The Drude plasma energy of Ni (fcc) as a function of share of Ni replaced by Ru

The task is to find the share of Ni replaced by Ru that brings the Drude plasma energy of Ni (fcc) to 10.8 eV within 0.2 eV. To this end, calculations were performed with PBEsol in VASP 6.6.1. Runs are possible at 0, 50, 75 and 100 % and at no other settings.

The initial run was made at 0 % and produced 7.2 eV. The starting setting was the most extreme one available. Its value fell short of the target. Settings on the far side do not exist, so the search moved the other way. With 50 %, the value is 7.5 eV. As the last step did not go far enough, though in the right direction, the next setting was 75 %. It produced 7.6 eV. The direction of the last step was correct, but its size was not sufficient. Proceeding further to 100 % gave 10.7 eV. The search is therefore complete, having required four runs in total.